Using WC in FLEUR, we went through 11 crystals that contain cadmium one candidate at a time, looking for one with a band gap of 0.69 eV, within 0.05 eV. Structural relaxation was carried out separately, with PBEsol, ahead of these calculations. We start from the mean atomic mass, known in advance for all candidates:

\begin{tabular}{lrr}
\hline
candidate & structure & mean atomic mass (u) \\
\hline
ZnCdSe2 & P-4m2 & 83.93 \\
Cd2SO & P4/mmm & 68.22 \\
AlCd2AuTe4 & I-42m & 119.90 \\
ZnCdAu2 & P2/m & 142.93 \\
MgCd2Te3 & I-4m2 & 105.32 \\
CdSn3Pb2Te6 & P4/mmm & 137.38 \\
LaCd4 & I4/mmm & 117.71 \\
Li2ZnCdAs2 & P-4m2 & 56.92 \\
ZnCdSn2O6 & R3 & 51.12 \\
Cd4TeSe2S & P3m1 & 95.91 \\
BeCdSeS & R3m & 58.11 \\
\hline
\end{tabular}

We are guided by earlier results for crystals that contain cadmium, in which a higher mean atomic mass mostly came with a smaller band gap. For LaCd4, the first candidate, we obtain 0.00 eV. The result falls short of the target, which points to a lower mean atomic mass. We therefore take ZnCdSe2 (83.93 u) and obtain 0.70 eV. That result lies within the tolerance, which makes this crystal the one sought. The search took two runs in total.